**Bulk modulus screening across crystals that contain yttrium**

Which of these 13 crystals that contain yttrium reaches a bulk modulus of 142 GPa, to within 4 GPa? Candidates were calculated one by one, PET-OMAD-S in UPET 0.3.1.

Each candidate already has a calculated volume per atom from earlier work. These are the values:

```
candidate  structure  volume per atom (Å³)
YScInN3         I4mm                  12.7
Y2ScInN4          Cm                  13.1
Y3ZrB8        P6/mmm                  11.3
Y2ScAlN4        Cmmm                  12.4
YAg2PS4         C2/m                  18.5
YTaO4           P2/c                  12.1
Y2Sc3InN6         Cm                  12.5
Ba2YTaO6       Fm-3m                  14.9
YSc2N3          P2/m                  12.2
LuYPt2Sb2      P-4m2                  22.9
LaY           P4/mmm                  32.6
YCu2Sn       Heusler                  17.5
Y4BiAs3        Pm-3m                  25.5
```

The choice is guided by earlier results for crystals that contain yttrium, where a larger volume per atom mostly came with a lower bulk modulus.

The calculated bulk modulus of YAg2PS4, the first candidate, is 77 GPa. Below target, so the next candidate has a smaller volume per atom: Y3ZrB8 at 11.3 Å³. It gives 167 GPa. Linear estimate from the last two points: volume per atom about 13.3 Å³. Nearest candidate left: Y2ScInN4 at 13.1 Å³. Result: 165 GPa. Too high. Moving to a larger volume per atom, I ran Ba2YTaO6 (volume per atom 14.9 Å³) and got 143 GPa. That is close enough to 142 GPa to be within the tolerance, so this crystal is the one sought.